# Finding the biaxial strain in the (001) plane that gives GeS2 (Ibam) a chosen strain normal to the plane

At which biaxial strain in the (001) plane does the strain normal to the plane of GeS2 (Ibam) come to 0.032 %, within 0.006 %? The following runs with r2SCAN+D3(BJ) in the unnamed code settle this. In this workflow the setting can take the values -2.4, -1.2, +1.2 and +2.4 % and nothing in between.

We start at +1.2 % and obtain -0.029 %. So far the result is too low, and a crystal that is stretched in a plane usually gets thinner across it. The search therefore moves to -2.4 %, on the side that corrects this, and obtains 0.079 %. Drawing a straight line through the last two results, we expect the target near -0.8 %. We run the closest available setting, -1.2 %, and get 0.036 %. That is close enough to 0.032 % to fall within the tolerance, and the search stops after three runs.